Strain along [0001] under uniaxial stress as a control on the minimum direct gap of Si3N4 (P31c)

We sought the strain along [0001] under uniaxial stress at which the minimum direct gap of Si3N4 (P31c) reached 5.83 eV to within 0.03 eV, using HSE06@PBE calculations in GPAW. All structures had first been relaxed with PBE. The search was limited to the settings for which runs were possible, namely -2.4, -1.2, 0, +1.2 and +2.4 %.

We started at 0 %, which gave 6.16 eV.
Too high, with no direction known from one run: the next run was at +1.2 % and gave 6.31 eV.
A straight line through the last two runs reached the target at about -2.6 %. The nearest available setting was -2.4 %, which gave 5.84 eV.
This met the target of 5.83 eV within the tolerance after three runs in total.